Among 12 crystals of space group Pmmm that contain silicon, we seek one whose density of states near the Fermi level equals 0.585 states/eV per atom within 0.009 states/eV per atom. The density of states near the Fermi level is computed with PBEsol in GPAW 26.7.0, for a single candidate per run. We begin from values obtained in earlier calculations. The volume per atom of each candidate is shown below.

```
candidate   volume per atom (Å³)
Ti3WSi4                   14.218
ZrHfNb2Si4                16.339
TaNbMo2Si4                14.763
ZrTiSiGe                  16.479
ZrTaSi2                   16.434
RbLaSi4                   25.988
ZrHfTa2Si4                16.338
VWSi2                     13.483
Ti2TaPtSi4                14.557
Zr2HfNbSi4                16.871
Ag3Pt3Si2                 15.140
Zr2TaVSi4                 15.715
```

To guide the choice, we rely on a trend seen in earlier results for crystals of space group Pmmm that contain silicon: where the volume per atom is larger, the density of states near the Fermi level is mostly lower.

We start with ZrHfNb2Si4 and obtain a density of states near the Fermi level of 0.502 states/eV per atom.

Too low. The next candidate should have a smaller volume per atom, so we take Ti3WSi4, whose volume per atom is 14.218 Å³. Result: 0.588 states/eV per atom.

Hence this crystal is the one we set out to find, and the search ends.